**Adjustment of the strain along [001] under uniaxial stress to reach a chosen minimum direct gap for PtS (P4_2/mmc)**

This workflow searches for the strain along [001] under uniaxial stress that brings the minimum direct gap of PtS (P4_2/mmc) to 0.790 eV (tolerance 0.020 eV). Each run is an r2SCAN calculation in VASP. Only the settings -1.5, 0, +1.5 and +3 % are available for runs in this workflow.

We start at 0 %, which gives 0.694 eV. Since the value is too low and one run gives no sense of direction, +3 % is tried next. The result is 0.479 eV. A straight line through the last two runs reaches the target at about -1.3 %. The nearest available setting is -1.5 %, which gives 0.790 eV. That is within the tolerance of the target value, and no further runs are needed.